The refractive index was to come to 2.197, within 0.020, for one of 15 crystals that contain nitrogen. The candidates were calculated singly with r2SCAN in the unnamed code. Before these calculations, the structures had been relaxed with PBEsol.

Each candidate's minimum direct gap, known from previous calculations, is shown in the table below.

| candidate | minimum direct gap (eV) |
|---|---|
| MgGeN2 (R-3m) | 3.469 |
| Si3N4 (I-43d) | 4.889 |
| Si3Ge3N8 (Pm) | 3.885 |
| Ge3N4 (I-43d) | 2.392 |
| ZrSi2N4 (R3m) | 2.625 |
| Hf3N4 (I-43d) | 2.316 |
| Si3N4 (P31c) | 5.368 |
| ScB2N3 (P3m1) | 1.686 |
| GaAlN2 (Pmc2_1) | 3.544 |
| Si3Ge3N8 (P-6) | 3.738 |
| GaN (wurtzite) | 2.348 |
| AlB2N3 (P3m1) | 5.438 |
| Ca2VN3 (C2/c) | 2.130 |
| GaAlN2 (P3m1) | 3.214 |
| ZrHf2N4 (R3m) | 1.305 |

For crystals that contain nitrogen, a larger minimum direct gap had mostly gone with a lower refractive index in earlier results, and this was used to decide which candidate to try. The calculation for Ca2VN3, taken first, gave 2.522. Too high, so the search moved to a larger minimum direct gap, choosing Si3Ge3N8 (P-6) at 3.738 eV. It gave 2.096. A linear estimate from the last two results pointed to a minimum direct gap of about 3.357 eV. The nearest remaining candidate was MgGeN2 (3.469 eV), which gave 2.404. Drawing a straight line through the last two results gave a minimum direct gap of about 3.650 eV. GaAlN2 (Pmc2_1), at 3.544 eV, was closest among those left and gave 2.182. Its result matched 2.197 within the tolerance, which made it the crystal looked for.